For AlN (wurtzite), the share of Al replaced by In giving a volume per atom of 10.9 Å³, to within 0.3 Å³, was sought through a series of calculations with PBE in GPAW. At no setting other than 0, 25, 50, 75 and 100 % was a run possible.

The first run, at 75 %, gave 14.6 Å³. The value lay above the target. Since a single run gave no direction, a second was made at 50 %, giving 13.2 Å³.

A straight line through the last two runs reached the target at about 9 %. The nearest available setting, 0 %, gave 10.7 Å³. This met the tolerance, and the search stopped after three runs.